At which biaxial strain in the (001) plane does the density of CsRb5Au2Ge8 (Pmm2) reach 5.093 g/cm³, within 0.010 g/cm³? Calculations with PBEsol in VASP 6.6.1 answer this. Calculations are available only at -2.4, -1.6, -0.8 and 0 %.

First run: -0.8 %, with 4.953 g/cm³. Because stretching a crystal usually lowers its density, a value that is too low calls for a move to -1.6 %. That setting gives 5.024 g/cm³. The last two runs, joined by a straight line, reach the target at about -2.38 %. The run at -2.4 %, the nearest setting, yields 5.095 g/cm³. The target 5.093 g/cm³ is met within the tolerance, which ends the search after three runs.

The table lists every run above in the order in which it was made.

\begin{tabular}{lr}
\hline
strain (\%) & density (g/cm³) \\
\hline
-0.8 & 4.953 \\
-1.6 & 5.024 \\
-2.4 & 5.095 \\
\hline
\end{tabular}